**Screening crystals that contain indium for a given minimum direct gap**

Which of 10 crystals that contain indium has a minimum direct gap of 0.54 eV, within 0.06 eV? We calculate the minimum direct gap one candidate at a time with PBE+D3 in GPAW 26.7.0.

The table below lists the mean atomic mass of each candidate, which is already known:

| candidate | structure | mean atomic mass (u) |
|---|---|---|
| Al2InAs3 | P3m1 | 65.59 |
| Ga3InP4 | P-43m | 55.99 |
| GaInN2 | P-4m2 | 53.14 |
| AlInO3 | R-3c | 37.96 |
| AlGaInP3 | P3m1 | 50.74 |
| GaInS2 | P-6m2 | 62.17 |
| Al3InAs4 | P-43m | 61.93 |
| InSe | R3m | 96.90 |
| GaInSeS | P-6m2 | 73.89 |
| Al2InP3 | P3m1 | 43.62 |

Among crystals that contain indium, a higher mean atomic mass has mostly gone with a smaller minimum direct gap in earlier results, and the search uses this as a guide. Starting with AlGaInP3, we obtain 0.81 eV. The result exceeds the target. We move to a higher mean atomic mass and take Ga3InP4 (55.99 u), which yields 1.13 eV. Against the rule of thumb, Ga3InP4 took the value further from the target. The mean atomic mass alone does not decide the outcome, and we go on. Since the value is above the target, we turn to Al2InAs3, with a higher mean atomic mass of 65.59 u. It returns 0.78 eV. A straight line through the last two results puts the target at a mean atomic mass of about 72.17 u. Of the remaining candidates, GaInSeS comes nearest (73.89 u), and it gives 0.54 eV. The result is close enough to 0.54 eV, and this crystal completes the search.